Finding the biaxial strain in the (001) plane for a set band gap in Ba3HfSn2O9 (P4/mmm)

Runs with mBJ in VASP 6.6.1 determine the biaxial strain in the (001) plane at which Ba3HfSn2O9 (P4/mmm) has a band gap of 3.15 eV, within 0.02 eV. The geometries rest on a prior relaxation with r2SCAN, a different method from the one used for the values. Only the settings -3, -2, -1 and 0 % are available for this search.

Starting at −2 %, the calculation gives 3.30 eV. Too high so far. Since one run cannot show the direction, the search tries −3 % next, which gives 3.43 eV. A straight line through the two latest results meets the target near −0.8 %. The closest available setting is −1 %, which gives 3.16 eV. The search stops at −1 %, which gives 3.16 eV and so meets the target. It needed three runs.